To find the pressure at which Al3B5As8 (Pm) has a volume per atom of 16.1 Å³ (within 0.1 Å³), calculations were run with rev-vdW-DF2 using VASP. The data set contains runs for 0, 2, 4 and 6 GPa, and for no other settings.

The search starts at 0 GPa, where the result is 17.1 Å³. So far the value is too high. It is known that pressure lowers the volume per atom. This points to 2 GPa as the next setting, and the run there gives 16.5 Å³.

From a straight line through the last two points, the target lies at about 3.3 GPa. The run at 4 GPa, which is closest to that, gives 16.0 Å³. The result is within the tolerance, so the search stops here.